The aim of this search is the biaxial strain in the (001) plane that brings the mean nearest-neighbour distance of GdN (rock salt) to 2.39 Å within 0.01 Å. All runs use PBEsol in VASP. My runs are restricted to -4.5, -3, -1.5 and 0 %.

At -4.5 % I get 2.35 Å. The value so far was too low. Since stretching a crystal usually moves its atoms apart, I moved to -3 %, on the side this points to, and obtained 2.39 Å. This is within the tolerance, so I stopped the search after two runs.